Worked exercise: from a list of 11 crystals that contain iridium, identify one with a volume per atom of 12.85 Å³, give or take 0.40 Å³. The calculations use PBE+U in VASP and are done one by one. The table lists the candidates together with their mean atomic masses, which are already known.

| candidate | mean atomic mass (u) |
|---|---|
| Ba3FeIr2O9 (P6_3/mmc) | 66 |
| Gd2Al9Ir3 (Cmcm) | 81 |
| EuIrP (P2_13) | 125 |
| Eu6Ir2N6O (R-3) | 93 |
| Eu2Ga9Ir3 (Cmcm) | 108 |
| EuIr6Ge4 (P-6m2) | 145 |
| VIr2O6 (P4_2/mnm) | 59 |
| Sr2CoIrO6 (P-1) | 52 |
| SmGdIr2B8 (I4/mmm) | 65 |
| CaMn3Ir4O12 (Im-3) | 58 |
| PrGdAl4Ir2 (Immm) | 99 |

We are guided by earlier results for crystals that contain iridium: within this group, a higher mean atomic mass mostly goes with a larger volume per atom.

The first candidate is Eu6Ir2N6O, whose volume per atom comes out at 17.75 Å³. That is too high, so we turn to a crystal with a lower mean atomic mass: Sr2CoIrO6, whose mean atomic mass is 52 u. It gives 12.69 Å³. This is the crystal that meets the target of 12.85 Å³, and we stop after two runs.